This page records a search for the pressure that gives MgGeO3 (R32) a density of 4.866 g/cm³, within 0.010 g/cm³. All runs were made with PBE in Quantum ESPRESSO. Runs may be carried out at 0, 2, 4 and 8 GPa, and at no other settings.

First, 0 GPa is tried. This gives 4.806 g/cm³.

Because pressure raises the density, a value that is too low indicates on which side the next setting should lie. The setting 4 GPa was taken and yielded 4.915 g/cm³.

A straight line through the last two runs reaches the target at about 2.2 GPa. The nearest available setting, 2 GPa, gives 4.861 g/cm³.

Since the tolerance is satisfied, the search stops at this point, after three runs.